**A search of crystals that contain scandium for a given band gap**

Exercise: which of 12 crystals that contain scandium has a band gap of 1.520 eV, within 0.100 eV? The band gap is calculated one candidate at a time with rSCAN in VASP. For each candidate, the mean nearest-neighbour distance from earlier calculations is:

<table>
<tr><th>candidate</th><th>structure</th><th>mean nearest-neighbour distance (Å)</th></tr>
<tr><td>LaScTa2O8</td><td>P2</td><td>1.98</td></tr>
<tr><td>MgScZn2</td><td>Heusler</td><td>2.83</td></tr>
<tr><td>ScRh</td><td>CsCl type</td><td>2.78</td></tr>
<tr><td>MgScAg2</td><td>Heusler</td><td>2.91</td></tr>
<tr><td>ScAlIn2N4</td><td>Cmmm</td><td>2.18</td></tr>
<tr><td>ScAlGa2N4</td><td>Pm</td><td>1.93</td></tr>
<tr><td>Sr2ScNbO6</td><td>Pmm2</td><td>2.10</td></tr>
<tr><td>ScN</td><td>P6_3/mmc</td><td>2.15</td></tr>
<tr><td>Sc2SeO2</td><td>I4/mmm</td><td>2.28</td></tr>
<tr><td>ScTaO4</td><td>Cmmm</td><td>2.00</td></tr>
<tr><td>YSc2InN4</td><td>Pmm2</td><td>2.27</td></tr>
<tr><td>Sc2SO2</td><td>I4/mmm</td><td>2.26</td></tr>
</table>

In earlier results for crystals that contain scandium, crystals with a larger mean nearest-neighbour distance mostly have a smaller band gap. This rule, which applies to crystals that contain scandium, directs the search.

A first calculation, for MgScAg2, yields a band gap of 0.000 eV. This is too low, so a crystal with a smaller mean nearest-neighbour distance is tried next: ScRh, whose mean nearest-neighbour distance is 2.78 Å. It gives 0.000 eV. The result falls short of the target. We therefore choose Sc2SeO2, whose mean nearest-neighbour distance is smaller (2.28 Å), and obtain 1.518 eV. The search therefore ends with this crystal.